The target is a mean nearest-neighbour distance of 2.185 Å for TaNbC (P3m1), within 0.001 Å. To find the biaxial strain in the (10-10) plane that gives it, runs with r2SCAN in VASP were made. Only the following settings are available for the runs: 0, +1.5, +3 and +4.5 %.

The search begins at 0 %, which gives 2.192 Å. A value that is too high, from a first run at an extreme setting, leaves settings on one side only. Next in line was +3 %, which gave 2.173 Å. Drawing a straight line through the last two results puts the target near +1.1 %, so the next run is at +1.5 %. It gives 2.185 Å. This lies within the tolerance, and the search ends here.